**Setting the biaxial strain in the (010) plane to obtain a given in-plane stress for TeSe5 (C2)**

We ask at which biaxial strain in the (010) plane the in-plane stress of TeSe5 (C2) reaches 1.3 GPa within 0.1 GPa, and answer this with SevenNet-l3i5+D3(BJ) calculations in SevenNet. We compute this quantity only at -3, -1.5, +1.5 and +3 %.

Starting at +1.5 %, we obtain a value of 0.7 GPa. With the current value too low, we turn to +3 %, because more stretching needs more tensile stress. This run yields 1.3 GPa. This result lies within the tolerance, and the search ends.